At which share of Ga replaced by Al does the maximum zone-centre vibration frequency of Ga3InSb2AsP (Cm) reach 356.2 cm⁻¹, within 3.0 cm⁻¹? Calculations with SevenNet-l3i5 in SevenNet 0.13.0 answer this. The choice of setting is limited to 0, 33.3, 66.7 and 100 %.

First run: 0 %. Result: 301.5 cm⁻¹. The first run sat at an end of the range. Its value was too low. So only the settings on one side are left. We try 66.7 % next and get 346.4 cm⁻¹. Right direction, not far enough. We continue to 100 % and get 358.0 cm⁻¹. The result is close enough to 356.2 cm⁻¹. The search ends after three runs.